## Finding the strain along [100] under uniaxial stress that gives VCrW2N4 (Pmm2) the wanted density

The question for VCrW2N4 (Pmm2) is at which strain along [100] under uniaxial stress its density reaches 11.69 g/cm³, within 0.01 g/cm³. I am answering it with MACE-MPA-0 calculations in MACE. Runs are possible only at -1, 0, +1 and +2 %, so the answer has to come from these settings.

I started at 0 %, which gives 11.74 g/cm³. The value so far was too high. Since stretching a crystal usually lowers its density, I moved to +2 %, on the side this points to, and obtained 11.64 g/cm³.

Drawing a straight line through the last two results, I estimate the target at roughly +1.0 %. I ran the closest available setting, +1 %, and got 11.69 g/cm³. This is within the tolerance, so I stopped the search after three runs.